### On the effective hole mass of crystals that contain arsenic and the choice of a crystal with a set value

Which of 15 crystals that contain arsenic comes to an effective hole mass of 0.57 mₑ, within 0.02 mₑ, was determined through successive SCAN calculations in VASP, one candidate per run.

The table below lists the candidates together with their minimum direct gap, taken from earlier calculations.

```json
[
  {"candidate": "AlInAs2 (P3m1)", "minimum direct gap (eV)": 0.923},
  {"candidate": "B5SbAs2P2 (Imm2)", "minimum direct gap (eV)": 0.623},
  {"candidate": "Ga2BSbAs2 (P3m1)", "minimum direct gap (eV)": 0.912},
  {"candidate": "Al4Sb3As (I-42m)", "minimum direct gap (eV)": 1.296},
  {"candidate": "Al2GaAsP2 (I-4m2)", "minimum direct gap (eV)": 1.993},
  {"candidate": "Ga2AsP (Pmn2_1)", "minimum direct gap (eV)": 1.143},
  {"candidate": "Al2InAsP2 (I-4m2)", "minimum direct gap (eV)": 2.080},
  {"candidate": "In2AsP (Pmn2_1)", "minimum direct gap (eV)": 0.441},
  {"candidate": "Al2AsP (Pmn2_1)", "minimum direct gap (eV)": 2.018},
  {"candidate": "Al4As3P (P-43m)", "minimum direct gap (eV)": 1.649},
  {"candidate": "Li6AsP (P-6m2)", "minimum direct gap (eV)": 2.543},
  {"candidate": "Al2SbAs (P-4m2)", "minimum direct gap (eV)": 0.966},
  {"candidate": "Na6SbAsO8 (P23)", "minimum direct gap (eV)": 3.207},
  {"candidate": "Ga5SbAs2P2 (Imm2)", "minimum direct gap (eV)": 0.661},
  {"candidate": "BAs (zinc blende)", "minimum direct gap (eV)": 3.572}
]
```

Earlier results for crystals that contain arsenic show that those with a larger minimum direct gap mostly have a larger effective hole mass, and this trend guided the choice.

A calculation for Al2AsP, the first candidate, yields 0.36 mₑ. The result lies below the target, and the search moves to a larger minimum direct gap. For Al2InAsP2 (2.080 eV) the calculation yields 0.28 mₑ. Against the general tendency, Al2InAsP2 lies further from the target, indicating that other factors besides the minimum direct gap play a part. Since the value falls short of the target, the next candidate is Na6SbAsO8, whose minimum direct gap is larger at 3.207 eV. Its result is 4.14 mₑ. The result lies above the target, and the search moves to a smaller minimum direct gap. For Li6AsP (2.543 eV) the calculation yields 0.56 mₑ. This crystal is therefore the one that was sought, and the search ended there.